The search here runs through 12 crystals that contain aluminium, looking for a formation energy of -0.6463 eV/atom within 0.0900 eV/atom. Each candidate is calculated in turn with MACE-MPA-0, using MACE. For every candidate, the volume per atom is known from previous calculations:

```
candidate     structure  volume per atom (Å³)
ZnAl2Ga2CdO8       C2/m                 10.84
Al4AsP3           P-43m                 21.29
Al4GaBN6           P3m1                 10.07
MgHf4Al6Au         C2/m                 17.87
TaMn4Al8         I4/mmm                 14.04
TaAlPb2O6          Pmm2                 12.76
TiAl             P4/mmm                 16.15
AlCuO2         P6_3/mmc                 10.32
AlCoCu2             R3m                 12.16
LaLuAl2O6         I-42m                 10.59
Al2Cu            P4/mmm                 16.62
TiTa8AlC6         P-6m2                 12.86
```

Among crystals that contain aluminium, a larger volume per atom has mostly gone together with a higher formation energy in earlier results, and that pattern guides the search. First up is TaMn4Al8, with a result of -0.2634 eV/atom. Above the target, then. Next in line is TiTa8AlC6, chosen for its smaller volume per atom of 12.86 Å³, and it gives -0.5780 eV/atom. This crystal fits, and the search ends here.